# Selecting one of the crystals of space group Pnma by its volume per atom

Among 15 crystals of space group Pnma, I looked for one with a volume per atom of 11.387 Å³ within 0.300 Å³, calculating the volume per atom with MACE-MPA-0 in MACE for one candidate at a time.

I list below the mean atomic mass of each candidate, which is known in advance.

| candidate | mean atomic mass (u) |
|---|---|
| MnIrSi | 91.7 |
| Ru2Si | 76.7 |
| La2O3 | 65.2 |
| MnCoP | 48.3 |
| PdGe | 89.5 |
| CsBaI3 | 130.2 |
| ScGaO3 | 32.5 |
| Sc2O3 | 27.6 |
| Co2NiB | 46.8 |
| Mo3C2 | 62.4 |
| NbMnP | 59.6 |
| ZnSeO4 | 34.7 |
| CoB | 34.9 |
| TiPtSi | 90.3 |
| Y2O3 | 45.2 |

I chose candidates using a trend seen in earlier results for crystals of space group Pnma: those with a higher mean atomic mass mostly also have a larger volume per atom. I began with NbMnP and found a volume per atom of 13.191 Å³. This is too high, so I turned to a crystal with a lower mean atomic mass: MnCoP, whose mean atomic mass is 48.3 u. It gave 11.269 Å³. The crystal thus meets the criterion, and the search was complete after two runs.